## Biaxial strain in the (001) plane as a control parameter for the maximum zone-centre phonon frequency without LO shift of ThB6 (Pm-3m)

For ThB6 (Pm-3m), we look for the biaxial strain in the (001) plane that gives a maximum zone-centre phonon frequency without LO shift of 1354.7 cm⁻¹, accepting a deviation of 5.0 cm⁻¹. The runs are done with the unnamed code at the PBEsol level. The runs can only be carried out at the following settings: -1.6, -0.8, 0, +0.8 and +1.6 %.

We begin with +1.6 %, which yields 1309.2 cm⁻¹.

We started at the edge of the range of settings, and the value obtained there falls short of the target. This leaves only one side open. The second step therefore takes 0 %, and the calculation returns 1356.2 cm⁻¹.

That is close enough to the target, and no further run is needed.